Choosing among crystals that contain calcium by effective electron mass

Which of 12 crystals that contain calcium has an effective electron mass of 0.584 mₑ, to within 0.020 mₑ? The effective electron mass is calculated for one candidate at a time, with r2SCAN in VASP 6.6.1.

The table below lists the band gap of every candidate, taken from earlier calculations.

```
candidate	structure	band gap (eV)
CaSn2PbO6	P4/mmm	2.42
CaHfAl2O6	P4/mmm	2.61
CaLa2S4	I-42d	2.55
CaMgC2O6	R-3	5.79
CaCdSn2O6	R3	2.51
CaZn2P2	P-3m1	1.12
Ca3PCl3	Pm-3m	2.18
Ca2ZrSnO6	Pm	3.36
CaSe	CsCl type	1.25
Ca4GeN4	P2_1/c	1.83
CaZn5O6	P3m1	1.24
BaSrCa2Sb2O	I4mm	0.98
```

Among crystals that contain calcium, a larger band gap has mostly gone with a larger effective electron mass in earlier results. This helps us decide which candidate to try.

Our first candidate, CaZn5O6, gives 0.239 mₑ. This is too low, so the next candidate should have a larger band gap: CaSn2PbO6, with 2.42 eV. It gives 0.271 mₑ. Since the value is too low, we try CaHfAl2O6, whose band gap is larger at 2.61 eV. The result is 0.596 mₑ. This is the crystal we were looking for, so the search stops here.